### Which crystal to pick among crystals that contain potassium for a target formation energy

Using MS2 in VASP, the formation energy was calculated for one candidate at a time, to find which of 11 crystals that contain potassium reaches -0.4054 eV/atom, within 0.0900 eV/atom. Previous calculations already provide the volume per atom for all candidates. They are collected in the table.

```
candidate          structure  volume per atom (Å³)
K5NaSb2                 P3m1                 40.89
KTlBr2                 P-3m1                 36.66
Cs3KAu4                Im-3m                 36.83
KLiNb2O6                 R32                 11.96
K3Sb                P6_3/mmc                 43.05
KNbO3       cubic perovskite                 13.12
KLaZr2O6               I-42m                 13.83
K4TaNb3S12               R3m                 23.72
K4Ta3NbS12               R3m                 23.45
KLiNb2O6                  R3                 12.69
K2Y2S3O                   Pm                 23.95
```

The choice is guided by earlier results for crystals that contain potassium. In these, crystals with a larger volume per atom mostly also have a higher formation energy.

1. A first calculation for KTlBr2 yields a formation energy of -1.3524 eV/atom.
2. That is too low, so a crystal with a larger volume per atom comes next: K3Sb, with a volume per atom of 43.05 Å³. It gives -0.4129 eV/atom.

K3Sb meets the target with -0.4129 eV/atom, after two runs.